This experiment searches 15 films that contain caesium for an ionisation energy of 5.942 eV, with a tolerance of 0.090 eV. The ionisation energy of each candidate is obtained separately with PBE0@PBE in GPAW. Structural relaxation preceded these calculations and was done with PBEsol.

The candidates and their band gap, as obtained in earlier calculations, are set out below.

```
candidate          crystal structure                    film  band gap (eV)
CsKBr2(11-20)                      –  7 Å, Cs at the surface          5.697
CsK3Na2Br6(11-20)                  –  7 Å, Na at the surface          5.718
CsRb2K3Br6(11-20)                  –  7 Å, Rb at the surface          5.736
CsReN2F2(001)                   C2/c                  12.2 Å          3.190
Cs2S3(100)                    Cmc2_1                  11.4 Å          3.296
CsBSe3(001)                   P2_1/c                  11.8 Å          3.314
CsMgCl3(10-10)              P6_3/mmc                   6.2 Å          7.065
Cs3I2Br(100)                    Cmmm                  15.7 Å          5.048
CsCSN(100)                      Pnma                   7.9 Å          5.804
CsI3(010)                       Pnma                  13.6 Å          3.409
CsI(110)                   CsCl type                   9.6 Å          5.051
CsGaSe3(010)                  P2_1/c                   6.4 Å          3.768
Cs2PtBr6(110)                  Fm-3m                   3.8 Å          3.701
CsK3Tl2Br6(11-20)                  –  7 Å, Tl at the surface          5.103
Cs2Te(010)                      Pnma                   8.6 Å          2.815
```

The choice is guided by earlier results for films that contain caesium: in most of them, a larger band gap is accompanied by a higher ionisation energy.

The first candidate is CsK3Na2Br6(11-20), and its ionisation energy comes out at 7.298 eV. The result exceeds the target. The next candidate therefore has a smaller band gap: CsGaSe3(010) (3.768 eV), which gives 5.351 eV. Too low. Moving to a larger band gap, the search takes CsI(110), whose band gap is 5.051 eV, and obtains 5.981 eV. The crystal sought has thus been found, and the search is complete.